Identification of a crystal with a target maximum zone-centre phonon frequency without LO shift among crystals that contain selenium

Calculations with MACE-MPA-0+D3(BJ) in MACE 0.3.16 are used to search 11 crystals that contain selenium for one with a maximum zone-centre phonon frequency without LO shift of 556.26 cm⁻¹, within 10.00 cm⁻¹. Only one candidate is calculated at a time.

The mean atomic mass of each candidate is already known and is listed below.

| candidate | structure | mean atomic mass (u) |
|---|---|---|
| Al8Te3Se3S2 | P3m1 | 56 |
| As4TeSe4O | Cm | 76 |
| GaIn3Se4 | P3m1 | 91 |
| MgAl2Se2S2 | R-3m | 43 |
| Sb2TeSe2 | R-3m | 106 |
| In2SeS | P-6m2 | 85 |
| VCu3Se4 | P-43m | 70 |
| MgZnCd2Se4 | Cm | 79 |
| WMoSe2S2 | Pm | 84 |
| YAgSeO | I4_1md | 73 |
| Al2SeS | P-6m2 | 41 |

Earlier results for crystals that contain selenium show that those with a higher mean atomic mass mostly have a lower maximum zone-centre phonon frequency without LO shift. This is used to guide the choice of the next candidate. The first candidate is GaIn3Se4, and its maximum zone-centre phonon frequency without LO shift is found to be 253.07 cm⁻¹. A value below the target calls for a crystal with a lower mean atomic mass. The choice falls on MgAl2Se2S2 (43 u), which yields 566.03 cm⁻¹. The crystal sought has thus been found, after two runs.